Searching among crystals that contain molybdenum for a given minimum direct gap

Calculations with PBE0@PBE in GPAW 26.7.0 are used to find which of 13 crystals that contain molybdenum has a minimum direct gap of 2.97 eV, within 0.10 eV. They are made for one candidate at a time. All crystal structures were first relaxed with a different method, namely PBEsol, and then used in these calculations. What we know in advance is the mean atomic mass of each candidate, shown in the table below.

```
candidate          mean atomic mass (u)
WMoO6 (P4cc)                         47
HfMoO5 (Pmn2_1)                      51
W3MoO12 (P4)                         52
WMoO6 (Cmm2)                         47
Li2ZrMoO6 (R3)                       30
BeMoO4 (F-43m)                       28
ZrMoO5 (Pm)                          38
WMoO6 (P2_1/c)                       47
Na2ZrMoO6 (R3)                       33
Na2HfMoO6 (R3)                       42
MgMoN2 (P6_3/mmc)                    37
CaMoS4 (I4_1/a)                      44
WMoTeO9 (P3m1)                       46
```

The choice is guided by what earlier results show for crystals that contain molybdenum: a higher mean atomic mass usually comes with a smaller minimum direct gap. Starting with Li2ZrMoO6, we find a minimum direct gap of 5.30 eV. Too high. Following the rule of thumb, we choose WMoTeO9, whose mean atomic mass of 46 u is higher, and find 3.94 eV. To bring the value down, we move to a higher mean atomic mass and take W3MoO12, at 52 u. The calculation gives 2.98 eV. This is the crystal we sought: W3MoO12, with 2.98 eV, found after three runs.